## Fe3CoB4 (Pm): reaching a target uniaxial stress by varying the strain along [001] under uniaxial stress

Question: at which strain along [001] under uniaxial stress does the uniaxial stress of Fe3CoB4 (Pm) reach 2.397 GPa, within 0.500 GPa? Calculations with PBE in VASP answer it. Runs are available only at -2, -1, +1 and +2 %.

The first run is at -2 %. It gives -4.654 GPa.
Current value: too low. It is known that more stretching needs more tensile stress. That points to -1 %, which gives -2.300 GPa.
The last two runs, joined by a straight line, point to about +1.0 %. The closest available setting is +1 %, which gives 2.292 GPa.
That is close enough to 2.397 GPa. Search done after three runs.